# Exercise: screening crystals that contain indium by volume per atom

Problem: among 11 crystals that contain indium, find one with a volume per atom within 0.70 Å³ of 9.12 Å³. Method: PBEsol, in VASP, calculating one candidate after another. We already know the mean atomic mass of all candidates:

| candidate | structure | mean atomic mass (u) |
|---|---|---|
| In4Bi3Sb | I4mm | 151 |
| YAlIn2N4 | I-4 | 50 |
| MgInAu2Sn | P-6m2 | 130 |
| ScInSeS2 | P2/m | 61 |
| In6Sb3As2P | Pm | 103 |
| Al3InN4 | R-3m | 31 |
| AlIn4Sb3P2 | Imm2 | 91 |
| AlIn5Cu3 | P3m1 | 88 |
| AlGa2InP2N2 | P2 | 46 |
| InFe2Co4Si | R-3m | 61 |
| InBiO3 | C2/m | 74 |

For crystals that contain indium, earlier results suggest that the volume per atom tends to be larger when the mean atomic mass is higher. We let this guide the search.

For the first candidate, In6Sb3As2P, we obtain a volume per atom of 30.83 Å³. This is too high, so we turn to a crystal with a lower mean atomic mass: AlGa2InP2N2, with 46 u. It gives 16.27 Å³. Too high. We therefore choose Al3InN4, whose mean atomic mass is lower (31 u), and find 9.35 Å³. We have found the crystal we were looking for, which ends the search.